Mean nearest-neighbour distance among crystals that contain arsenic

Calculations with PET-OMAD-S in UPET 0.3.1, done one candidate at a time, are used to find which of 13 crystals that contain arsenic has a mean nearest-neighbour distance of 1.823 Å within 0.020 Å.

The table lists the candidates with their known mean atomic masses.

| candidate | structure | mean atomic mass (u) |
|---|---|---|
| Al4SbAs3 | P-43m | 56.8 |
| Al2InSb2As | Cm | 81.2 |
| Al2Ga3InAs4P2 | P1 | 61.6 |
| Ga2AsP | P2_1/m | 61.3 |
| AlGa3As3N | Cm | 59.4 |
| ZnAl4As4S | R3m | 50.5 |
| LiAsF6 | R-3 | 24.5 |
| AlInAs2 | P-4m2 | 72.9 |
| Al5Ga3As4P4 | Cm | 48.0 |
| K4Na4Si3GeAs8 | C2 | 50.2 |
| Ca2Mg4Bi3As | P3m1 | 87.9 |
| BaRu2As2 | I4/mmm | 97.9 |
| Al2In2AsP3 | Fmm2 | 56.4 |

For crystals that contain arsenic, earlier results show that the mean nearest-neighbour distance is mostly larger where the mean atomic mass is higher. This rule guides which candidate comes next. The first candidate is AlGa3As3N, with a mean nearest-neighbour distance of 2.188 Å. Too high a value calls for a lower mean atomic mass. The candidate Al5Ga3As4P4, with 48.0 u, is calculated next and gives 2.365 Å. Contrary to the rule of thumb, Al5Ga3As4P4 lands further from the target. Other factors besides mean atomic mass play a part. Since the result exceeds the target, LiAsF6 follows, its mean atomic mass being lower at 24.5 u. The result is 1.814 Å. This crystal matches the target of 1.823 Å and is the one that was looked for. The search ends after three runs.